We want the biaxial strain in the (0001) plane at which GeC (wurtzite) has a density of 5.77 g/cm³, give or take 0.02 g/cm³, and find it with PBEsol in GPAW 26.7.0. Only the settings -1, 0, +1 and +2 % are available for runs.

At 0 %, the first value obtained is 5.86 g/cm³.
The value so far is too high. Since stretching a crystal usually lowers its density, the next run moves to +2 %, which gives 5.66 g/cm³.
A straight line through the last two runs reaches the target at about +0.9 %. The nearest available setting is +1 %, which gives 5.76 g/cm³.
That is close enough to the target of 5.77 g/cm³, and the search stops after three runs.

The table below lists every run described above, in the order they were carried out.

| strain (%) | density (g/cm³) |
|---|---|
| 0 | 5.86 |
| 2 | 5.66 |
| 1 | 5.76 |